# Band gap as a selection criterion for crystals of space group C2/m that contain oxygen

Among 11 crystals of space group C2/m that contain oxygen, the one with a band gap of 3.818 eV, within 0.200 eV, is sought. The band gap is calculated with rSCAN in VASP for one candidate at a time. Relaxed structures from PBE served as input for the calculations reported here.

Before the search, the mean atomic mass of each candidate is already available, as shown in the following table.

```
candidate   mean atomic mass (u)
CuSnO3                      46.1
V2NiSnO8                    33.9
Ta2Cu2O7                    54.6
Al2Ga2SiO8                  26.9
Mg5CdO6                     27.5
V2Cu2O7                     31.0
Mg5ZnO6                     23.6
Ta6O13                      68.1
CdSnO3                      55.8
TiNb3O8                     37.9
In2Si2O7                    36.2
```

Among crystals of space group C2/m that contain oxygen, earlier results show that the band gap is mostly smaller where the mean atomic mass is higher. The candidates are chosen with this in mind.

The calculation of V2Cu2O7 is carried out first and gives 1.292 eV. A lower mean atomic mass is sought in the next candidate because the last result lies below the target. This leads to Mg5ZnO6, with 23.6 u, which gives 4.225 eV. Drawing a straight line through the last two points, the target should sit near a mean atomic mass of 24.6 u. Al2Ga2SiO8 is nearest among those left, with 26.9 u, and comes out at 3.785 eV. With this result inside the tolerance, the crystal is identified as the one sought, after three runs.